This part looks for a crystal among 12 crystals that contain silver whose maximum zone-centre phonon frequency without LO shift is 968.2 cm⁻¹, with a tolerance of 20.0 cm⁻¹. Candidates are calculated one after the other with PBE, using VASP 6.6.1.

The following table shows the mean nearest-neighbour distance of the candidates, which is known from earlier calculations.

| candidate | mean nearest-neighbour distance (Å) |
|---|---|
| NaAgBrCl (R3m) | 2.85 |
| K3Cr2AgO8 (P-3m1) | 1.94 |
| CoAg (Cmmm) | 2.66 |
| AgReS4 (I4_1/amd) | 2.22 |
| AgCl (zinc blende) | 2.62 |
| Co2AgIr (P4/mmm) | 2.65 |
| CaAgAs (P-62m) | 2.85 |
| TiAg (CsCl type) | 2.84 |
| Ca3Ag3AsP2 (P-6) | 2.78 |
| AgSn3 (P-6m2) | 3.10 |
| Ag2HgO2 (I4/mmm) | 2.21 |
| AlAg (WC type) | 2.80 |

For crystals that contain silver, previous calculations suggest that a larger mean nearest-neighbour distance usually goes together with a smaller value of the maximum zone-centre phonon frequency without LO shift. The search made use of this trend.

1. The search starts with NaAgBrCl, which gives 155.8 cm⁻¹.
2. The value is too low. The next choice is therefore K3Cr2AgO8, which has a smaller mean nearest-neighbour distance of 1.94 Å, and its result is 955.0 cm⁻¹.

The result is within the tolerance, which means this crystal is the answer, found after two runs.